# Screening crystals of the NiAs type by maximum atomic spin moment

The question for this part of the work was which of 8 crystals of the NiAs type reaches a maximum atomic spin moment of 2.53 μB, within 0.10 μB. We answered it with WC calculations in FLEUR MaX-R8.1, one candidate after another. Before these calculations, the crystal structures had been relaxed with PBEsol. Earlier calculations have already given the density of states near the Fermi level for every candidate, and these values are collected in the following table.

| candidate | DOS within 0.2 eV of the Fermi level (states/eV per atom) |
|---|---|
| AlCo | 0.8 |
| MnBi | 0.5 |
| CrSe | 0.9 |
| MnAs | 0.7 |
| CrSb | 0.6 |
| FeAs | 0.9 |
| MnTe | 0.4 |
| FeSb | 0.9 |

Among crystals of the NiAs type, a higher density of states near the Fermi level has generally gone together with a smaller maximum atomic spin moment in earlier results, so the search was steered accordingly.

For FeAs, the first candidate, the maximum atomic spin moment turned out to be 0.88 μB.

That was lower than wanted, so the search continued with MnAs, which has a lower density of states near the Fermi level at 0.7 states/eV per atom. Its result was 2.50 μB.

That matches the target of 2.53 μB, and the search was complete.